Using the unnamed code with PBEsol, we calculate the elastic constant C33 of 11 crystals of space group R-3, one at a time, until one reaches 288.50 GPa within 8.00 GPa. Earlier calculations provide the following volumes per atom for the candidates.

<table>
<tr><th>candidate</th><th>volume per atom (Å³)</th></tr>
<tr><td>ZnGeO3</td><td>9.908</td></tr>
<tr><td>CoPtF6</td><td>12.352</td></tr>
<tr><td>Ba2SrRuO6</td><td>15.192</td></tr>
<tr><td>ScGa3O6</td><td>10.703</td></tr>
<tr><td>Ba2LaRuO6</td><td>15.318</td></tr>
<tr><td>Ge</td><td>20.504</td></tr>
<tr><td>Al3GaO6</td><td>9.335</td></tr>
<tr><td>ScAl3O6</td><td>9.819</td></tr>
<tr><td>AlCuC2O6</td><td>8.998</td></tr>
<tr><td>Lu3GaO6</td><td>12.671</td></tr>
<tr><td>Sc2O3</td><td>12.134</td></tr>
</table>

Since earlier results for crystals of space group R-3 mostly pair a larger volume per atom with a lower elastic constant C33, we choose candidates accordingly.

1. The first candidate is ZnGeO3, with an elastic constant C33 of 262.37 GPa.
2. The result is below the target. Next is Al3GaO6, with a smaller volume per atom of 9.335 Å³, giving 323.91 GPa.
3. The result is above the target. Next is ScAl3O6, with a larger volume per atom of 9.819 Å³, giving 315.11 GPa.

No crystal matching the target of 288.50 GPa was found. Following the search rule, the results point to a volume per atom between 9.819 Å³ and 9.908 Å³, yet no untried candidate lies in that interval. The closest result was for ZnGeO3, at 262.37 GPa.